Finding the shear strain between [100] and [010] that gives Hf2TiNiSi4 (Pm) a chosen mean nearest-neighbour distance

Here we search for the shear strain between [100] and [010] that gives Hf2TiNiSi4 (Pm) a mean nearest-neighbour distance of 2.4249 Å, to within 0.0010 Å. The calculations are done with PBEsol, using GPAW. Before we look for an answer, keep in mind that calculations can only be run at a fixed set of settings, namely 0, +1.8, +3.6 and +5.4 %.

We begin at +1.8 %. This first run gives 2.4310 Å. The value is above the target. With only one result, we do not yet know which direction lowers it, so we try 0 % next and get 2.4374 Å. The last two runs define a straight line, and that line reaches the target near +3.5 %. The closest setting on offer is +3.6 %. It gives 2.4246 Å. This is within the tolerance, so we stop. In total the search needed three runs.